# Biaxial strain in the (100) plane required for a target volume per atom in TaCoIrRu (Pmmm)

Calculations with r2SCAN in VASP determine the biaxial strain in the (100) plane at which TaCoIrRu (Pmmm) has a volume per atom of 13.741 Å³, to within 0.010 Å³. Runs are available only at -1.5, -1, -0.5 and 0 %.

At 0 % the result is 13.805 Å³.

The last result was too high. Given that stretching a crystal usually gives it more volume, -0.5 % is chosen next. It yields 13.741 Å³. The target is 13.741 Å³, and this result is within tolerance. The search ends after two runs.